At what strain along [001] under uniaxial stress would the density of PdPtTe4 (P2_1/c) reach 9.483 g/cm³, within 0.005 g/cm³? Calculations with PET-OMAD-S in UPET were used to find out. Only a fixed set of settings was available for the simulations: -2.4, -1.2, 0, +1.2 and +2.4 %.

Starting at 0 %, the calculation returned 9.427 g/cm³. With the current value too low, the search drew on a basic fact: stretching a crystal usually lowers its density. Following it, the next run was made at -1.2 % and gave 9.454 g/cm³. Drawing a straight line through the two latest results suggested about -2.5 %. The nearest setting, -2.4 %, gave 9.483 g/cm³. This result fell within the tolerance, so no further runs were needed. In all, the search took three runs.

The table below lists every run described above, in the order in which it was made.

```
strain (%)	density (g/cm³)
0	9.427
-1.2	9.454
-2.4	9.483
```